The task is to determine the biaxial strain in the (001) plane that brings the minimum direct gap of CsPH2O4 (P2_1) to 5.45 eV within 0.01 eV. All runs use PBE+D3(BJ) in CP2K. Runs are available only at the following settings: -2.4, -1.6, -0.8 and 0 %.

A first calculation at -1.6 % returns 5.40 eV. The value is too low, and the direction of change is not yet known. A second run at -0.8 % gives 5.36 eV. By a linear estimate, the target lies at about -2.60 %. Running at the nearest available setting, -2.4 %, gives 5.45 eV. This is within tolerance of the target, and the search ends.

All runs described above are listed below in the order in which they were made.

```
strain (%)  minimum direct gap (eV)
-1.6                           5.40
-0.8                           5.36
-2.4                           5.45
```